## In search of the right thickness of a film with (11-20) faces: the ionisation energy of AlP (wurtzite)

Using PBE0@PBE in GPAW 26.7.0, I looked for the thickness of a film with (11-20) faces at which the ionisation energy of AlP (wurtzite) equals 6.50 eV to within 0.02 eV. The geometries were relaxed beforehand, using PBE. I could only run the calculations at 3.9, 7.8, 11.7 and 15.5 Å, so the answer has to come from those settings.

I started at 11.7 Å and got 6.59 eV.

Too high, but a single run does not show which way the value moves. A second run at 7.8 Å gives 6.68 eV.

That step went the wrong way, so I tried 15.5 Å, on the other side. It gives 6.51 eV.

Since this is within the tolerance, there was no need for another run.